Picking a candidate from crystals that contain lead with a given maximum atomic spin moment

The question is which of 11 crystals that contain lead has a maximum atomic spin moment of 1.07 μB, within 0.10 μB. The maximum atomic spin moment is calculated with PBE in the unnamed code, one candidate at a time.

Earlier calculations give the following volumes per atom for the candidates:

| candidate | structure | volume per atom (Å³) |
|---|---|---|
| TiPbN2 | P-6m2 | 15.50 |
| ZrTi2PbO6 | P4/mmm | 11.95 |
| RuPbO3 | Imma | 12.64 |
| BaSrRuPbO6 | I-4 | 15.02 |
| SrNd4PbO8 | Amm2 | 16.77 |
| BaRu2PbO6 | Imm2 | 12.95 |
| Mn2HgPb | P4/mmm | 20.20 |
| LiTiPbH6 | P4/nmm | 11.70 |
| HfRuPb2O6 | P4/mmm | 13.60 |
| Fe2SnPbO6 | P4/mmm | 11.48 |
| HfTi2PbO6 | R32 | 12.10 |

Among crystals that contain lead, a larger volume per atom has mostly gone together with a larger maximum atomic spin moment in earlier results, and we can use that to pick candidates.

I started with BaSrRuPbO6, which gives 1.29 μB. Too high. A smaller volume per atom should help, so BaRu2PbO6 is next, with a volume per atom of 12.95 Å³, and it gives 1.03 μB. So this crystal is the one, found after two runs.